At which share of Se replaced by Te does the lattice parameter a of Bi2SeO2 (I4/mmm) reach 3.897 Å, within 0.005 Å? We answer this with PBEsol calculations in the unnamed plane-wave code. Only the settings 0, 25, 50, 75 and 100 % are available, so the search is limited to these values.

First setting: 75 %. Result: 3.949 Å. That is too high. One run does not show which way to go, so a second run follows at 25 %. It gives 3.898 Å. This meets the target of 3.897 Å within the tolerance. The search is complete.